Which strain along [001] under uniaxial stress brings the density of TaNbV2O8 (Immm) to 6.26 g/cm³, give or take 0.01 g/cm³? The answer comes from PBE calculations in SIESTA. At present, the runs are limited to -0.8, 0, +0.8 and +1.6 %.

Starting at 0 % gives a value of 6.22 g/cm³.

The value so far is too low. Since stretching a crystal usually lowers its density, the next run uses −0.8 %, which gives 6.26 g/cm³. This is within the tolerance, so the search ends here.